## Search among crystals that contain zinc for a wanted effective hole mass

This search went through 12 crystals that contain zinc to find one with an effective hole mass of 0.627 mₑ, within 0.030 mₑ, with the effective hole mass obtained for each candidate in turn from LDA calculations in VASP. Structural relaxation had been carried out earlier with PBE, and the relaxed structures were used as given.

The table below gives the band gap for each candidate, taken from calculations made earlier.

\begin{tabular}{lrr}
\hline
candidate & structure & band gap (eV) \\
\hline
ZnCd4Se5 & Imm2 & 0.3 \\
ZnCd4S5 & Imm2 & 0.9 \\
MgHfZnSe4 & C2/m & 0.9 \\
MgZnSe2 & P6\_3mc & 1.3 \\
Zn4Si2GeSnN8 & P1 & 1.8 \\
Zn3CdSeS3 & Cm & 1.2 \\
Zn2SiSnN4 & Pc & 1.2 \\
ZnPbSeS & R3m & 1.0 \\
Zn2CdSe2S & Cm & 0.7 \\
Y3ZnTlP4 & P-43m & 1.0 \\
Zn2SiGeN4 & Pc & 2.4 \\
Zn2Cd3HgS6 & P3m1 & 0.5 \\
\hline
\end{tabular}

For crystals that contain zinc, earlier results had shown that the band gap and the effective hole mass mostly rose together, with a larger band gap giving a larger effective hole mass. We relied on this when choosing. The first candidate was Zn2Cd3HgS6, whose effective hole mass came out at 0.269 mₑ. The result was below the target, and we moved to a larger band gap with Zn3CdSeS3 (1.2 eV), which gave 0.310 mₑ. The value fell short of the target, so the search turned to a crystal with a larger band gap, Zn4Si2GeSnN8 at 1.8 eV. The result was 0.631 mₑ. With this result close enough to 0.627 mₑ, the search among the crystals was complete.